Which of these 12 crystals that contain oxygen comes to a band gap of 1.7 eV within 0.2 eV? Candidates are taken one at a time, with PBEsol calculations in Quantum ESPRESSO. The table below gives the formation energy of every candidate, taken from earlier calculations.

| candidate | formation energy (eV/atom) |
|---|---|
| NaMn3CrO8 (P-1) | -1.85 |
| Ca4BiSbO (I4mm) | -1.63 |
| Mg2TiGeO6 (P4/mmm) | -2.20 |
| Ba2CdB6O12 (R-3) | -2.56 |
| GaHgSn2O6 (R3) | -1.35 |
| Li6Ta2NbO6 (P-31m) | -1.73 |
| Mg4OF6 (P4_2/nmc) | -3.33 |
| Sc3InO6 (Cm) | -3.08 |
| GaPbBO4 (Pnma) | -1.97 |
| Sr2ZrRuO6 (C2/m) | -2.66 |
| BaNbO3 (cubic perovskite) | -2.97 |
| MgMn2O4 (Fddd) | -2.03 |

For crystals that contain oxygen, earlier data show a smaller band gap mostly accompanying a higher formation energy. That trend informs which candidate comes next.

The first candidate is GaHgSn2O6, and its band gap comes out as 0.0 eV. Since that is too low, NaMn3CrO8 is run next for its lower formation energy (-1.85 eV/atom). It gives 0.0 eV. Too low. Moving to a lower formation energy, we try Ba2CdB6O12 (-2.56 eV/atom), which gives 4.4 eV. By a linear estimate the target sits at a formation energy of about -2.12 eV/atom, so the next candidate is Mg2TiGeO6, with -2.20 eV/atom, the nearest of those left. Result: 1.8 eV. Mg2TiGeO6 meets the target with 1.8 eV, after four runs in all.